Goal: a volume per atom of 10.62 Å³ for ZrHfNbVO8 (I-4), within 0.02 Å³, by adjusting the pressure. All runs use r2SCAN in VASP 6.6.1. Runs are possible at 0, 1.5, 3, 4.5 and 6 GPa, and at no settings outside this list.

My first run is at 0 GPa and gives 10.75 Å³.

The value so far is too high. Since pressure lowers the volume per atom, I moved to 1.5 GPa, which gave 10.67 Å³.

From the last two runs, a linear estimate gives roughly 2.4 GPa. I use 3 GPa, as close as the settings allow, and get 10.59 Å³.

This search found no setting within the tolerance. The target, 10.62 Å³, lies between the results of the neighbours 1.5 GPa and 3 GPa. I keep 3 GPa as the closest, with 10.59 Å³, and a linear estimate between the two gives about 2.4 GPa.